We want the biaxial strain in its plane at which Pt4SeS7 (single layer) has a film height of 2.622 Å, with a tolerance of 0.005 Å. Each run is a GFN1-xTB calculation in tblite 0.8.0. Runs can be done at 0, +0.5, +1 and +2 %, and at no other setting.

Run 1 is at 0 % and gives 2.718 Å. The result of the first run, made at the edge of the range of settings, was above the target. This leaves settings on one side only. Of these, +1 % is run next, with the result 2.670 Å. The linear estimate from the last two runs is about +2.00 %. At +2 %, the nearest available setting, the result is 2.623 Å. This is within the tolerance, so the search ends.